Task: find the biaxial strain in the (010) plane that brings the band gap of AlGaIn2N4 (Pm) to 0.555 eV. The result may deviate by 0.020 eV. We compute with WC in SIESTA. The crystal structures were relaxed beforehand with PBE. The available settings are 0, +1, +2 and +3 %. No others can be used.

First run: at 0 %, the value is 0.828 eV.
An extreme setting was tried first. The value there is too high. Only one direction is left open. Setting +2 % is run next. It yields 0.544 eV.
The result is close enough to 0.555 eV. No further run is needed.
An interpolation between the runs puts exactly 0.555 eV at about +1.92 %.